The question was at which pressure the lattice parameter a of SrCaHf2O6 (P4/mmm) would reach 5.7054 Å, within 0.0040 Å. Calculations with LDA in VASP were used to answer it. No settings other than 0, 2, 4, 6 and 8 GPa could be used for the runs.

A first run was made at 0 GPa. It gave 5.7246 Å. So far the result had been too high. It is known that pressure usually shortens the lattice parameters. The search therefore moved to 4 GPa, and this gave 5.6866 Å. The last two runs, joined by a straight line, pointed to about 2.0 GPa. The next run was therefore made at 2 GPa, the nearest setting available, and gave 5.7054 Å. Since the value was within the tolerance, the search concluded, having required three runs in all.